This entry records the search for the pressure at which the mean nearest-neighbour distance of CdNiO4 (Amm2) reaches 1.9319 Å, within 0.0020 Å. Each run is a vdW-DF-C09 calculation performed in SIESTA. Calculations are available only at the following settings: 0, 5, 10 and 15 GPa.

The search begins at 0 GPa, where the result is 1.9497 Å. So far the result is too high. It is known that pressure usually brings the atoms closer together. The search therefore moves to 5 GPa, which yields 1.9358 Å. The change went the right way but fell short of the target. The setting is therefore moved further, to 10 GPa, where the result is 1.9251 Å. The target of 1.9319 Å is not reached within the tolerance at any available setting. It falls between the values obtained at 5 GPa and 10 GPa, which are neighbours in the list of settings. The setting 5 GPa gives the nearest value, 1.9358 Å, and linear interpolation suggests about 6.8 GPa for the target.